## Screening of silicon-doped crystals by substitution energy

The question addressed was which of 10 silicon-doped crystals would have a substitution energy of 0.91 eV with a tolerance of 0.20 eV. Calculations with PET-OMat-S in UPET were performed on one candidate at a time.

The following table records the change in volume per atom of the candidates, taken from calculations made earlier.

```
candidate   crystal structure                                                              defect  change in volume (%)
Ag3AsO4                 P-43n                                          Si-doped, cell of 32 atoms                 -2.36
In2Ge2O7                 C2/m                                          Si-doped, cell of 33 atoms                 -5.07
Zn2AuPtGe2                R3m                                          Si-doped, cell of 24 atoms                 -0.88
ZnS               zinc blende                                          Si-doped, cell of 32 atoms                  1.30
HgS               zinc blende                                          Si-doped, cell of 54 atoms                 -0.37
Al6AsP5                    Cm                                          Si-doped, cell of 36 atoms                  1.03
AlGa2PN2                   Cm                                          Si-doped, cell of 24 atoms                 -0.44
Al4As3P                   R3m  Si-doped, +3% biaxial strain in the (0001) plane, cell of 32 atoms                 -0.34
Li2GeO3                Cmc2_1                                          Si-doped, cell of 36 atoms                 -1.35
AlGa5As6                 P3m1                                          Si-doped, cell of 36 atoms                 -0.05
```

Among silicon-doped crystals, a larger change in volume per atom had been found mostly to go with a higher substitution energy in earlier results. The search made use of this trend. The search began with Si-doped HgS, which gave a substitution energy of -0.75 eV. Being too low, the result led to the choice of Si-doped Al6AsP5, a crystal with a larger change in volume per atom of 1.03 %, which yielded 2.33 eV. By a linear estimate from the two latest results, the target corresponds to a change in volume per atom of about 0.38 %. The closest remaining candidate, Si-doped AlGa5As6 at -0.05 %, yielded 1.01 eV. The value agreed with the target of 0.91 eV, so this crystal was taken as the one sought.